### Search over pressure for a target lattice parameter c in Ta4VC5 (C2/m)

The following runs, performed with MACE-MPA-0 in MACE, seek the pressure that brings the lattice parameter c of Ta4VC5 (C2/m) to 7.602 Å, with a tolerance of 0.004 Å. Calculations are available only at the following settings: 0, 3, 6 and 9 GPa.

The search begins at 3 GPa, where the result is 7.636 Å. So far the result is too high. It is known that pressure usually shortens the lattice parameters. The search therefore moves to 9 GPa, which yields 7.594 Å. Between 3 GPa and 9 GPa the value passes through the target, so a run at 6 GPa is made in that interval. It returns 7.614 Å. Between the neighbouring settings 6 GPa and 9 GPa the result passes the target of 7.602 Å, but neither setting comes within the tolerance. The setting 9 GPa gives the closest value, 7.594 Å. Interpolating linearly, the target would be reached at roughly 7.8 GPa.